Screening films that contain tellurium by electron affinity

Among 12 films that contain tellurium, we look for an electron affinity of 3.512 eV, within 0.040 eV. Calculations with PBE in CP2K 2026.2 test the candidates one after another. Structure relaxation was done separately, with PBEsol.

We start from earlier calculations. They give the following band gap for the candidates.

```
candidate	crystal structure	film	band gap (eV)
GeSnTeS(11-20)	R3m	4.1 Å	1.0
Cd2SnTeSe2(11-20)	P3m1	4.2 Å	2.0
YAgTe2(100)	P-42_1m	17.3 Å	0.7
Cd2Hg3Te3Se2(100)	Imm2	6.8 Å	1.0
Zn2Te3O8(001)	C2/c	11.5 Å	3.3
CdTe(110)	zinc blende	13.8 Å	1.4
Zn5Te3Se2(11-20)	R3m	8.4 Å	1.8
GaAgTe2(110)	I-42d	8.9 Å	1.2
Ge4Sn2Te3Se3(010)	Cm	18.8 Å	0.3
Zn2TeSe(100)	Pmn2_1	6.2 Å	2.2
Sn4Pb2Te3Se3(110)	P2/m	7.6 Å	0.5
GeSnTe2(11-20)	R3m	6.4 Å	0.4
```

Among films that contain tellurium, a larger band gap mostly goes with a smaller electron affinity. Earlier results show this. We use it to pick the next candidate.

First up: Ge4Sn2Te3Se3(010), with an electron affinity of 4.060 eV.

The value is above the target. Next is GaAgTe2(110), with a larger band gap of 1.2 eV. It gives 3.575 eV.

Linear estimate: band gap near 1.3 eV. Of the remaining crystals, CdTe(110) is closest (1.4 eV). The calculation gives 3.763 eV.

The result for CdTe(110) moved away from the target. The rule of thumb failed here. Band gap is not all that counts. The search goes on. Since the result is too high, Zn5Te3Se2(11-20) is chosen next for its larger band gap (1.8 eV). Its calculation yields 3.493 eV.

It meets the tolerance. This crystal is the answer, found after four runs.